## Which share of Ni replaced by Pt yields the wanted volume per atom for Ni8Si7Ge (Pm)

Runs with PET-OMat-S in UPET 0.3.1 search for the share of Ni replaced by Pt that brings the volume per atom of Ni8Si7Ge (Pm) to 13.6 Å³, within 0.2 Å³. At 0, 37.5, 62.5, 87.5 and 100 % a run is possible, and at no other setting.

Starting at 87.5 % yields 15.1 Å³.

Above target. A second run at 62.5 % is needed to see the direction, and it gives 14.4 Å³.

By a linear estimate, the target lies near 34 %. The next run uses the nearest setting, 37.5 %, and returns 13.6 Å³.

Close enough to 13.6 Å³. The search stops after three runs.